On the share of Mg replaced by Zn required for a chosen volume per atom in MgO (rock salt)

We determine the share of Mg replaced by Zn at which the volume per atom of MgO (rock salt) reaches 9.55 Å³ to within 0.01 Å³, using WC calculations in SIESTA. No settings other than 0, 25, 50, 75 and 100 % were included in the calculations.

The search begins at 25 %, where the value is 9.59 Å³. The value is too high. Since one run alone does not show which way to proceed, a further run is made at 75 %, which yields 9.64 Å³. Since the last step led away from the target, the search moves to the other side, at 0 %, where the value is 9.55 Å³. Agreement with 9.55 Å³ is thus achieved within the tolerance, concluding the search after three runs.